# Crystals that contain tungsten selected by their maximum zone-centre phonon frequency without LO shift

One by one, 13 crystals that contain tungsten are calculated with PBE in VASP, with the goal of finding a maximum zone-centre phonon frequency without LO shift of 195 cm⁻¹ within 30 cm⁻¹. Earlier calculations provide the volume per atom for all of the candidates, summarised in the table that follows.

| candidate | structure | volume per atom (Å³) |
|---|---|---|
| HfWO5 | Pmn2_1 | 14.53 |
| Li2HfWO6 | C2 | 12.60 |
| TiW | CsCl type | 16.04 |
| WC | zinc blende | 13.00 |
| Rb2WCl6 | Fm-3m | 29.48 |
| WMoO6 | P4mm | 14.44 |
| TiWSi2 | P-6m2 | 14.99 |
| TiWN | P31m | 12.22 |
| Al2NiW | Heusler | 13.94 |
| WMo2 | Fmmm | 15.94 |
| WMoN2 | P-3m1 | 10.17 |
| NbW | Cmme | 17.00 |
| WSn2 | P6_222 | 19.94 |

The choice of candidates is guided by earlier results for crystals that contain tungsten, in which a larger volume per atom usually came with a lower maximum zone-centre phonon frequency without LO shift.

For Li2HfWO6, the first candidate, the calculated maximum zone-centre phonon frequency without LO shift is 764 cm⁻¹.

This is too high, so a crystal with a larger volume per atom is chosen next: WSn2, with a volume per atom of 19.94 Å³. It gives 205 cm⁻¹.

This meets the target: WSn2 has a value of 205 cm⁻¹, and the search is complete after two runs.